Search over biaxial strain in the plane normal to [110] for Rh (fcc). Target pressure: −10.7 GPa ± 0.1 GPa. Method PBE, program unnamed. Only -0.82, +0.38, +3.46 and +3.58 % are open for calculation.

At −0.82 % the result is 3.0 GPa. Current result: too high. Because stretching a crystal lowers the pressure in it, +0.38 % is the setting to try next. The run gives −1.3 GPa. The last two runs put the target at about +3.00 % on a straight line. The closest setting, +3.46 %, gives −10.4 GPa. Straight-line estimate: +3.56 %. Next run at +3.58 %, the nearest available, returns −10.7 GPa. This is within tolerance of the target, so the search ends.